The aim is to find the biaxial strain in the (010) plane that gives YNbO4 (P2/c) a strain normal to the plane of -1.72 %, within 0.20 %. This is worked out with a series of calculations using PBEsol in VASP. Only -2, -1, +1 and +2 % are available as settings for the runs.

To begin with, a run at -1 % gives 0.96 %. With the current value too high, we can use a simple physical fact. A crystal that is stretched in a plane usually gets thinner across it. Following this, the search moves to +2 % and obtains -1.82 %.

That is within the tolerance, so the search ends here after two runs. If we interpolate between the runs, exactly -1.72 % falls at about +1.89 %.